**Picking from films with (11-20) faces by surface energy**

Candidates are 10 films with (11-20) faces. Want surface energy at 0.32 J/m², within 0.04 J/m². CHGNet 0.3.0+D3(BJ) in the chgnet package, one at a time. Mean nearest-neighbour distance of the candidates, from earlier calculations:

```
candidate         crystal structure   film  mean nearest-neighbour distance (Å)
InP(11-20)                 wurtzite  6.2 Å                                2.498
MgZnTe2(11-20)                  R3m  6.6 Å                                2.633
CdZnS2(11-20)                  P3m1  4.0 Å                                2.315
K2BrCl(11-20)                  R-3m  4.6 Å                                3.071
LiAgCl2(11-20)                  R3m  4.0 Å                                2.426
MgZnO2(11-20)                  R-3m  9.1 Å                                2.040
Al2GaAsP2(11-20)               P3m1  5.9 Å                                2.346
LiCoO2(11-20)                  R-3m  4.3 Å                                1.869
Zn2SeS(11-20)                   R3m  7.9 Å                                2.325
Ga3AlAs4(11-20)                P3m1  8.1 Å                                2.430
```

Earlier results on films with (11-20) faces: as the mean nearest-neighbour distance rises, the surface energy mostly falls. A larger mean nearest-neighbour distance usually means a lower surface energy. This guides which candidate to try. First calculation, InP(11-20): 0.41 J/m². Over target, so larger mean nearest-neighbour distance next. Candidate MgZnTe2(11-20), mean nearest-neighbour distance 2.633 Å. Result: 0.34 J/m². This is the crystal we were looking for. The search ends.